Which of 11 crystals of space group I4/mmm that contain tungsten has a density of 9.507 g/cm³, within 0.400 g/cm³? The density is calculated with PBEsol in GPAW, one candidate at a time. The mean atomic mass of each candidate is already known and listed below.

| candidate | mean atomic mass (u) |
|---|---|
| Ti2Al12WMo | 44 |
| NbW2 | 154 |
| Ru8W | 110 |
| TiAl2W | 71 |
| NiW2 | 142 |
| W4N3 | 111 |
| Ti2W | 93 |
| WGe2 | 110 |
| Ta2NbCo12W | 84 |
| TaW2 | 183 |
| Al3W | 66 |

Earlier results for crystals of space group I4/mmm that contain tungsten show that those with a higher mean atomic mass mostly have a higher density. This guides the choice of candidates. The search begins with TiAl2W, and the result is 7.774 g/cm³. A candidate with a higher mean atomic mass should bring the value up. The next one is Ti2W, whose mean atomic mass is 93 u, and it gives 9.646 g/cm³. Its result lies within the tolerance, so this is the crystal that was looked for.